For CoSe (NiAs type), we look for the biaxial strain in the (001) plane that gives a strain normal to the plane of -1.299 % within 0.100 %. The strain normal to the plane is calculated with PBE, using VASP 6.6.1. Only the following settings can be used in a run: -2, -1, +1 and +2 %.

The first setting tried is -2 %, which gives 1.073 %. The next run uses -1 % and gives 0.605 %. This choice follows from two facts: the value so far is too high, and a crystal that is stretched in a plane usually gets thinner across it. The linear estimate from the last two runs is about +3.1 %. At +2 %, the nearest available setting, the result is -1.240 %. The value is close enough to the target of -1.299 %, so no further run is needed.